# Determination of the pressure required for a target lattice parameter a in HfTaMoC3 (P-3m1)

The pressure at which the lattice parameter a of HfTaMoC3 (P-3m1) reaches 3.1302 Å, within 0.0030 Å, was determined from PBEsol calculations performed with GPAW. The available settings are restricted to 0, 5, 10, 15 and 20 GPa.

The search was started at 0 GPa, where 3.1608 Å was found. The value obtained so far was too high. Since pressure usually shortens the lattice parameters, the search moved to 10 GPa, which gave 3.1291 Å. The target of 3.1302 Å is thus met within the tolerance, and the search was concluded after two runs. Interpolation between the runs places a value of exactly 3.1302 Å at about 9.65 GPa.